**Searching crystals that contain tantalum for a target density**

Goal: a density of 8.404 g/cm³, within 0.300 g/cm³, among 14 crystals that contain tantalum. Candidates are calculated singly with PET-MAD-S 1.6 in UPET 0.3.1. Known values of the mean atomic mass for the candidates are listed here.

```
candidate	structure	mean atomic mass (u)
ZrTa4C5	C2/m	87.5
TaN	WC type	97.5
TaMo	CsCl type	138.4
TaNb2C3	I4/mmm	67.1
TaAlO4	P2/c	45.3
TaVN	P3m1	82.0
TaAu3	P4/mmm	193.0
TiTa4WC6	C2/m	85.6
Ta2NbW2C5	R-3m	88.3
TaNb2CN2	P3m1	67.8
HfTaC2	R-3m	95.9
K4TaInCl12	R-3m	48.8
HfTaC2	P2/m	95.9
ScTaH2	Pmmm	57.0
```

Earlier results hold a useful trend for crystals that contain tantalum. Their densities mostly rise with their mean atomic masses, so a higher mean atomic mass points to a higher density, and this guides the choice. We start with HfTaC2 (P2/m) and obtain 13.599 g/cm³. Too high, so we move to a lower mean atomic mass. For TaAlO4, with 45.3 u, the result is 7.487 g/cm³. The value falls short of the target. A crystal with a higher mean atomic mass is next, ScTaH2 with 57.0 u, and it gives 8.378 g/cm³. That meets the tolerance. The search ends here after three runs.